# Search over pressure for a set minimum direct gap of PtS (P4_2/mmc)

Aim: find the pressure at which PtS (P4_2/mmc) has a minimum direct gap of 0.746 eV (tolerance 0.009 eV). Method: TPSS, run in Quantum ESPRESSO 7.5. Structures were relaxed beforehand with r2SCAN. Calculations are limited to the settings 0, 4, 8 and 16 GPa.

Run 1, at 0 GPa, gives 0.622 eV. A value below the target at the end of the range leaves only one direction open. The run with 8 GPa comes next and gives 0.751 eV. This is close enough to 0.746 eV, so the search ends here, after two runs.